The question for CaCN2 (R-3m) is at which thickness of a film with (11-20) faces its electron affinity reaches 1.707 eV, within 0.008 eV. We answer it with PBE calculations in Quantum ESPRESSO 7.5. The choice is restricted to the settings we can actually run, which are 3.7, 5.6, 7.4 and 9.3 Å.

First up is 3.7 Å, giving 1.957 eV. Run one was already at the end of the range, and the value was too high. That leaves one direction to go, so the next run used 7.4 Å. Result: 1.687 eV. Since 3.7 Å and 7.4 Å bracket the target, we try 5.6 Å, which sits between them, and get 1.707 eV. That result is within the tolerance, which wraps up the search after three runs.

The table below lists every run from this memo in the order it was carried out.

| thickness (Å) | electron affinity (eV) |
|---|---|
| 3.7 | 1.957 |
| 7.4 | 1.687 |
| 5.6 | 1.707 |